Effect of strain along [001] under uniaxial stress on the transverse strain of Mn3Ge (Cu3Au type)

Calculations with PBEsol in VASP were run to find the strain along [001] under uniaxial stress that brings the transverse strain of Mn3Ge (Cu3Au type) to 0.701 %, within 0.100 %. Only the following settings are available for the runs: -3, -1.5, +1.5 and +3 %.

The search begins at +3 %, which gives −1.215 %.

So far the value is too low. Since a crystal that is stretched in one direction usually shrinks across it, the next setting lies on the side that corrects this, and −1.5 % gives 0.701 %. The target of 0.701 % is met within the tolerance, and no further runs are needed.